Using UPET with PET-OMat-S, we search for the biaxial strain in the (0001) plane that brings the volume per atom of MnCoP (P-62m) to 11.191 Å³ within 0.020 Å³. No setting other than -1.2, 0, +1.2 and +2.4 % can be sampled.

The search begins at 0 %, with a result of 11.314 Å³. The value obtained so far is too high. It is known that stretching a crystal usually gives it more volume, so the search moves to −1.2 % and obtains 11.204 Å³. This value falls inside the tolerance, which concludes the search.